### Screening crystals of four elements for a target mean nearest-neighbour distance

Which of 13 crystals of four elements has a mean nearest-neighbour distance of 2.5794 Å, within 0.0200 Å? The mean nearest-neighbour distance is calculated with r2SCAN in GPAW 26.7.0, one candidate at a time. Each candidate's mean atomic mass is already available, as the table shows.

```
candidate     structure  mean atomic mass (u)
ZnPbTeSe           P3m1                 119.8
CdCu2SnTe4         Ama2                 108.6
HfCoSi2Ge2          R3m                  73.1
CdCu2SnSe4          I-4                  84.3
FeCoPdPt           Pmmm                 104.1
HfV5CN5            P3m1                  42.9
Ba2ZnWS6          Fm-3m                  71.6
Na6B2Se5S            P1                  41.9
Al2In4Sb3As3         C2                  91.9
TiGe2SnO6         Fm-3m                  40.8
In2AgAsSe2        I-4m2                  95.1
BaSn2PbO6          Amm2                  67.8
ZnAu2GeTe4          I-4                 130.3
```

For crystals of four elements, earlier results show that mean atomic mass and mean nearest-neighbour distance mostly rise together: a higher mean atomic mass usually means a larger mean nearest-neighbour distance. The choice follows from this. Our first choice is ZnPbTeSe, and its mean nearest-neighbour distance is 2.6830 Å. Since the value is too high, we choose FeCoPdPt, whose mean atomic mass is lower, at 104.1 u. Its result is 2.6467 Å. A linear estimate based on the last two results points to a mean atomic mass of about 75.0 u. We take HfCoSi2Ge2, whose mean atomic mass of 73.1 u is closest among those left, and get 2.3889 Å. From a straight line through the two latest results, we expect the target near a mean atomic mass of 96.0 u. The nearest remaining candidate is In2AgAsSe2, with 95.1 u, which gives 2.6313 Å. The linear estimate from the last two results is a mean atomic mass of about 90.4 u. Of the crystals left, Al2In4Sb3As3, at 91.9 u, is nearest, and it gives 2.5861 Å. Since this result lies within the tolerance, this crystal is the one sought.